Here we search 11 crystals of space group P2_1/m for a band gap of 4.5 eV, allowing 0.2 eV. The calculations use HSE06@PBE in GPAW and treat one candidate at a time. The crystal structures were not relaxed with the same method. That step had already been done with PBEsol. For every candidate the mean atomic mass is known in advance, as listed below.

```
candidate,mean atomic mass (u)
RbSO2F,33.7
CdSO3,38.5
Ag3SnP7,59.9
K2BiPCO7,36.8
Ag2SiSnCO7,40.5
ZnSnO2,54.0
BaSeO3,52.9
Cs2HfS3,90.1
Li2CO3,12.3
Pb3TeSe2,151.2
CdBiBrO2,86.7
```

Among crystals of space group P2_1/m, a higher mean atomic mass has mostly gone together with a smaller band gap in earlier results. This helps us decide which candidate to try next. For ZnSnO2, the first crystal we calculate, the band gap is 1.7 eV. This is too low, so we turn to a crystal with a lower mean atomic mass: Li2CO3, whose mean atomic mass is 12.3 u. It gives 7.1 eV. From a linear estimate based on the last two runs, the target should lie at a mean atomic mass near 32.4 u. The closest candidate left is RbSO2F, with 33.7 u. Its result is 5.7 eV. A linear estimate gives a mean atomic mass of about 52.0 u. Among the remaining candidates, BaSeO3 comes closest at 52.9 u. It gives 5.1 eV. So the search ends without a match. Taking the results so far together with the rule that guided the search, the crystal we want should have a mean atomic mass between 52.9 u and 54.0 u, yet none of the candidates we have not tried falls in that range. The closest we came was BaSeO3, at 5.1 eV.